The question is at which pressure the volume per atom of ZrTiSi2 (Pmmm) reaches 14.867 Å³, within 0.090 Å³. Calculations with optB88-vdW in CP2K 2026.2 answer it. Calculations are available only at 0, 4, 8, 12 and 16 GPa.

At 0 GPa, the first run yields 16.707 Å³. The value so far is too high. Since pressure lowers the volume per atom, the next setting is 8 GPa, which gives 15.628 Å³.

A straight line through the last two runs reaches the target at about 13.6 GPa. The nearest available setting, 12 GPa, gives 15.220 Å³. By a linear estimate from the last two runs, the target lies at about 15.5 GPa. The nearest setting, 16 GPa, yields 14.861 Å³. This falls within the tolerance, which concludes the search.